Problem: which of 9 crystals that contain scandium has an effective hole mass of 0.71 mₑ, to within 0.07 mₑ? We calculate the effective hole mass with PBEsol in GPAW, one candidate at a time. Previous calculations have already given the minimum direct gap of all candidates, summarised below.

```
candidate	structure	minimum direct gap (eV)
ScTaO4	I4_1md	3.5
K2ScTlBr6	Fm-3m	2.7
ScAlN2	P-4m2	2.8
CsScCl4	R-3m	3.0
NaScSe2	R-3m	1.9
ScAlInN3	P3m1	2.2
Sc2In2P3F3	C2	0.4
Sc2SnPbO6	R-3	3.3
Sc4AlInN6	C2/m	1.6
```

Among crystals that contain scandium, a larger minimum direct gap has so far mostly gone with a larger effective hole mass. This guides the choice of the next candidate.

For ScAlN2, the first crystal we calculate, the effective hole mass is 1.88 mₑ. That is too high, so the next candidate has a smaller minimum direct gap: ScAlInN3, with 2.2 eV. It gives 0.69 mₑ. So this is the crystal we were looking for.